## Search over biaxial strain in the (100) plane for a given density of LaPt2SiGe (Pmm2)

The aim of this series of runs is to find the biaxial strain in the (100) plane at which the density of LaPt2SiGe (Pmm2) reaches 10.85 g/cm³, within 0.02 g/cm³. Each run is a PBEsol calculation in VASP 6.6.1. Runs can be carried out at 0, +1.5, +3 and +4.5 % and at no other settings.

Starting at 0 %, the value obtained is 11.34 g/cm³.

The value so far was too high, and since stretching a crystal usually lowers its density, the search moved to +1.5 %, which gave 11.16 g/cm³.

A straight line through the last two runs reaches the target at about +4.1 %. The nearest available setting is +4.5 %, and the run there gives 10.85 g/cm³.

This is within the tolerance of the target, so the search ended here after three runs.